Our question: among 13 crystals of space group P6_3/mmc, which one has a transverse speed of sound of 3.907 km/s, to within 0.100 km/s? Each candidate is calculated separately with PET-OMAD-S in UPET.

Here is the mean atomic mass of each candidate, known before the search begins.

```
candidate  mean atomic mass (u)
KHgAs                    104.87
AlMo3C2                   56.48
BaLiAs                    73.06
GaAuO2                    74.67
Cu                        63.55
Ta2Al3C4                  54.54
AlInO3                    37.96
Au                       196.97
LiNbS2                    40.99
Sn2CS                     70.37
Ti3SiC2                   32.62
AlCuO2                    30.63
NaNbS2                    45.00
```

When we look at earlier results for crystals of space group P6_3/mmc, a higher mean atomic mass tends to go with a lower transverse speed of sound. That gives us a sensible way to choose.

1. We start with Sn2CS. The calculation gives 2.768 km/s.
2. Too low. The next candidate should have a lower mean atomic mass, so we take AlCuO2, at 30.63 u, and get 3.865 km/s.

We are now close enough to the target of 3.907 km/s, and this crystal is the one we wanted.